This section searches 13 crystals that contain titanium for one with a minimum optical phonon frequency of 70 cm⁻¹ within 5 cm⁻¹. Each candidate's minimum optical phonon frequency is calculated in turn with HSE06, using the unnamed plane-wave code. The candidates and their bulk modulus, as obtained in earlier calculations, are tabulated below.

| candidate | bulk modulus (GPa) |
|---|---|
| Ti2WSi2 (P4/mbm) | 199.8 |
| Ba2TiTaO6 (Fm-3m) | 183.2 |
| HfTi3CN3 (Pm-3m) | 294.1 |
| Ti3C2N (I4/mmm) | 290.9 |
| TiCo2Si2 (I4/mmm) | 205.4 |
| TiCu3 (Fm-3m) | 140.0 |
| TiCu2 (P6/mmm) | 137.1 |
| Ti7NbC4 (R3m) | 158.6 |
| Ti2TaSi2 (P4/mbm) | 181.3 |
| Ti3N (P6_322) | 181.1 |
| HfTi2C3 (Immm) | 261.0 |
| Ti2VC3 (P-3m1) | 299.8 |
| Ti3Ru (Cmcm) | 160.5 |

For crystals that contain titanium, previous results indicate that the minimum optical phonon frequency is mostly higher where the bulk modulus is higher, and the search makes use of this. A first calculation, for Ba2TiTaO6, returns 126 cm⁻¹. The result lies above the target. The next choice, TiCu2, has a lower bulk modulus of 137.1 GPa and gives 72 cm⁻¹. The result is within tolerance of the target, which identifies this as the crystal sought.